**Target minimum direct gap for Sn2SeS (single layer): search over strain along the line at right angles to a shortest lattice vector under uniaxial stress**

The strain along the line at right angles to a shortest lattice vector under uniaxial stress is sought at which Sn2SeS (single layer) has a minimum direct gap of 1.210 eV, to within 0.004 eV. The minimum direct gap is calculated with PBE using VASP 6.6.1. Runs can be performed at 0, +0.8, +1.6 and +3.2 %, and at no other setting.

The first run, at 0 %, gives 1.177 eV.

The first run used the extreme setting at one end of the available range, and its value was already too low. Only settings on one side of it could therefore raise the value, and the next run used +1.6 %, which gave 1.229 eV.

Linear estimation from the last two runs places the target near +1.02 %. The closest available setting, +0.8 %, gives 1.208 eV.

The result agrees with the target of 1.210 eV within the tolerance, so no further runs were made.